We are looking for a crystal among 12 films with (11-20) faces whose electron affinity is 2.693 eV, give or take 0.080 eV. Each candidate is calculated separately with PBEsol in the unnamed plane-wave code.

Here are the band gaps of the candidates, all from earlier calculations.

```
candidate,crystal structure,film,band gap (eV)
GaIn2P3(11-20),P3m1,10.1 Å,1.0
CdSnO3(11-20),R-3,8.2 Å,1.2
K2ZnCdBi2(11-20),P-6m2,9.6 Å,0.6
Sc2AlInN4(11-20),R-3m,6.3 Å,0.7
InBSbN(11-20),R3m,3.6 Å,1.3
MgGeN2(11-20),P3m1,12.8 Å,0.7
Ga3As2P(11-20),P3m1,7.9 Å,1.0
KBiS2(11-20),R-3m,8.2 Å,2.0
Si(11-20),P6_3/mmc,"3.8 Å, H-capped",3.0
NaLiCl2(11-20),R-3m,11.3 Å,4.8
In5As3N2(11-20),R3m,7.9 Å,0.4
MgZn4Te5(11-20),R3m,8.7 Å,1.9
```

Among films with (11-20) faces, a larger band gap mostly goes with a smaller electron affinity, according to earlier results. That helps us decide which candidate to try.

The search begins with CdSnO3(11-20). Its electron affinity is 5.649 eV.

We are above the target. The next crystal, NaLiCl2(11-20), has a larger band gap (4.8 eV) and gives 1.690 eV.

Too low. We pick Si(11-20), whose band gap is smaller at 3.0 eV, and obtain 2.649 eV.

This is the crystal we were looking for, so the search stops here.